We look for the strain along [111] under uniaxial stress that brings the mean nearest-neighbour distance of GaAs (zinc blende) to 2.4835 Å, with a tolerance of 0.0010 Å. Each run uses PBE in GPAW. For this task, you pick your runs from -1, 0, +1 and +2 % and from nothing else.

You start at 0 % and obtain 2.4976 Å. The current value is too high. From physics we know that stretching a crystal usually moves its atoms apart, so -1 % is the sensible next choice. It yields 2.4835 Å. With this result the search is complete.